At what strain along [1-100] under uniaxial stress does the Fermi velocity of CuAuSn2 (P-3m1) reach 10.92 ×10⁵ m/s, within 0.03 ×10⁵ m/s? Calculations with PBE in VASP 6.6.1 answer this. Runs are possible only at -4.5, -3, -1.5 and 0 %.

The first run, at 0 %, gives 11.04 ×10⁵ m/s. The result is too high, and the first run sat at the edge of the range. So only one direction is left. Running −1.5 % gives 11.03 ×10⁵ m/s. That is closer, yet still short of the target. So we continue to −3 % and get 10.98 ×10⁵ m/s. A linear estimate from the last two points gives about −4.8 %. We run the closest available setting, −4.5 %, and get 10.83 ×10⁵ m/s. −4.5 % and −3 % are neighbours, and the target of 10.92 ×10⁵ m/s falls between their results. Neither is close enough. The better of the two is −3 %, at 10.98 ×10⁵ m/s. Between them, a straight line crosses 10.92 ×10⁵ m/s at about −3.6 %.